At which share of Ti replaced by Sn does BaSr2Ti3O9 (P-3m1) reach a density of 5.32 g/cm³, within 0.05 g/cm³? I worked this out with PBE calculations in Quantum ESPRESSO. For the setting itself, the options are limited to 0, 33.3, 66.7 and 100 %.

First I tried 33.3 % and got 5.71 g/cm³.

The value was above the target, so I added a run at 0 % to see the direction. That gave 5.34 g/cm³. Since that falls inside the tolerance, no further runs were needed. In total it took two runs.